There are 13 crystals of space group P4/mmm that contain silver to choose from, and the aim is an elastic constant C44 of 33 GPa, within 2 GPa. Each candidate's elastic constant C44 is computed separately at the PBE level in VASP 6.6.1.

The table below lists the formation energy of each candidate, taken from calculations carried out previously.

```json
[
  {"candidate": "CuAgCl2", "formation energy (eV/atom)": -0.29},
  {"candidate": "LiAgBrCl", "formation energy (eV/atom)": -1.04},
  {"candidate": "CsAgF2", "formation energy (eV/atom)": -1.64},
  {"candidate": "LiAgO", "formation energy (eV/atom)": -0.93},
  {"candidate": "Al3NiAg2", "formation energy (eV/atom)": -0.23},
  {"candidate": "NaAgCl2", "formation energy (eV/atom)": -1.14},
  {"candidate": "Ag2ClF", "formation energy (eV/atom)": -0.68},
  {"candidate": "AgAu", "formation energy (eV/atom)": -0.06},
  {"candidate": "NaAgO", "formation energy (eV/atom)": -0.74},
  {"candidate": "AgPt", "formation energy (eV/atom)": 0.05},
  {"candidate": "Ba2InAgO4", "formation energy (eV/atom)": -1.85},
  {"candidate": "LiAgCl2", "formation energy (eV/atom)": -1.11},
  {"candidate": "Zn2CuAg", "formation energy (eV/atom)": -0.06}
]
```

Earlier results for crystals of space group P4/mmm that contain silver show that those with a higher formation energy mostly have a higher elastic constant C44, and this guides the choice of candidate.

For CsAgF2, the first crystal calculated, the elastic constant C44 is 8 GPa. This is too low, so a crystal with a higher formation energy is taken next: LiAgO, whose formation energy is -0.93 eV/atom. It gives 19 GPa. To raise the result, a candidate with a higher formation energy is needed, and Ag2ClF (-0.68 eV/atom) is calculated next, giving 3 GPa. Against expectation, Ag2ClF lies further from the target than before, which shows that the formation energy alone does not decide the outcome. We proceed with the search. The next candidate, AgPt, has a higher formation energy, namely 0.05 eV/atom, since the last result was too low. Its value is 50 GPa. Of the candidates not yet calculated, Al3NiAg2, with a formation energy of -0.23 eV/atom, lies nearest to the linear estimate of -0.21 eV/atom. It gives 32 GPa. The result agrees with the target of 33 GPa to within the tolerance, so this crystal is the one required.